# A search over biaxial strain in the (100) plane for a given density in Cu2HgSiTe3Se (Cm)

We want to find the biaxial strain in the (100) plane at which Cu2HgSiTe3Se (Cm) has a density of 6.33 g/cm³, within 0.02 g/cm³. The runs are done with PBEsol, using VASP. The calculations are limited to a fixed set of settings, namely 0, +1, +2 and +3 %, and no values in between are available.

A first run at +1 % yields 6.44 g/cm³. The value so far is too high. Since stretching a crystal usually lowers its density, the next setting should lie on the side this indicates, and so we take +3 %, which gives 6.28 g/cm³.

A linear estimate from the last two runs puts the target at roughly +2.4 %. The nearest setting is +2 %, which gives 6.36 g/cm³. Between the neighbouring settings +2 % and +3 % the result passes the target of 6.33 g/cm³, yet neither run falls within the tolerance. The best we have is +2 %, which gives 6.36 g/cm³. If we interpolate linearly, the target corresponds to about +2.4 %.

Set out in sequence, the runs just described are as follows.

| strain (%) | density (g/cm³) |
|---|---|
| 1 | 6.44 |
| 3 | 6.28 |
| 2 | 6.36 |